Which biaxial strain in the (001) plane gives AlGa2N3 (Cm) a volume per atom of 11.462 Å³? A deviation of up to 0.020 Å³ is accepted. The volume per atom is calculated with MACE-MPA-0 in MACE. Runs are possible only at -0.75, 0, +0.75 and +1.5 %.

We start at 0 % and get 11.356 Å³. The value so far is too low. Since stretching a crystal usually gives it more volume, the next setting is +0.75 %. It gives 11.468 Å³. This is within the tolerance. The search ends.